Selecting a crystal by Debye temperature among crystals of two elements

The aim is to find, among 12 crystals of two elements, one with a Debye temperature of 154.59 K, within 10.00 K. Candidates are calculated one at a time with PBEsol in Quantum ESPRESSO 7.5. Below, the known mean atomic mass is given for each candidate.

```
candidate	mean atomic mass (u)
BaSi (Cmcm)	82.71
SiGe (Pmma)	50.36
SiSn (P-6m2)	73.40
Au3Pt (Cu3Au type)	196.50
AlCl3 (R-3c)	33.33
GaBi (zinc blende)	139.35
OsS2 (Pnnm)	84.78
NaF (rock salt)	20.99
LaSn3 (Cu3Au type)	123.76
NiH (rock salt)	29.85
Na3P (P6_3/mmc)	24.99
ScCd (CsCl type)	78.68
```

The choice is guided by earlier results for crystals of two elements: those with a higher mean atomic mass mostly have a lower Debye temperature. The search begins with SiGe, which gives 448.95 K. Since the result is too high, GaBi is chosen for its higher mean atomic mass (139.35 u). It gives 178.24 K. Au3Pt follows, as its mean atomic mass of 196.50 u is higher and the last result was too high. The result is 154.14 K. Here the result falls within the tolerance, identifying this crystal as the one looked for.